# Which of the crystals of space group Cm has the wanted longitudinal speed of sound

Question: which of 12 crystals of space group Cm has a longitudinal speed of sound of 4.3 km/s, within 0.2 km/s? Longitudinal speed of sound was calculated one candidate at a time with MACE-MPA-0 in MACE. For guidance, the known mean atomic mass of every candidate is listed below.

| candidate | mean atomic mass (u) |
|---|---|
| MgZnAl3InO8 | 30 |
| Si3Ge4Sn3 | 73 |
| Ge7Sn | 78 |
| Mg2MoSiO7 | 26 |
| Ni3Sn2Sb2 | 94 |
| ZnHg2Se2S | 109 |
| Tl3AsSeS2 | 119 |
| AlGa5As2P4 | 54 |
| Si2Ge2SnPb | 88 |
| TiTa5N3 | 111 |
| Al5SbAs5P | 55 |
| Y2ScNbO7 | 39 |

In crystals of space group Cm, the mean atomic mass and longitudinal speed of sound have mostly moved in opposite directions in earlier results: a higher mean atomic mass, a lower longitudinal speed of sound. That is used to pick the next candidate.

I started with Mg2MoSiO7. Result: 7.0 km/s.

Above target, so the next candidate has a higher mean atomic mass: Si3Ge4Sn3 at 73 u. It gives 4.4 km/s.

The answer is Si3Ge4Sn3, with 4.4 km/s against a target of 4.3 km/s, after two runs.